Which biaxial strain in its plane gives VSn2S6 (single layer) a mean nearest-neighbour distance of 2.491 Å? The tolerance is 0.001 Å. Runs with SevenNet-l3i5 in SevenNet settle this. Only the settings -1, 0, +1 and +2 % are available for runs.

Starting at 0 % gives a value of 2.482 Å.

The value so far is too low. It is known that stretching a crystal usually moves its atoms apart. The next setting is chosen on the side this points to. That setting is +1 %. It gives 2.487 Å.

A linear estimate from the last two runs puts the target near +1.8 %. The run is made at +2 %, the closest setting. The result is 2.493 Å.

Between +1 % and +2 % there is no further setting. Their results enclose the target of 2.491 Å. Each misses the tolerance. The best available result is 2.493 Å, from +2 %. Interpolating linearly gives about +1.7 % for the target.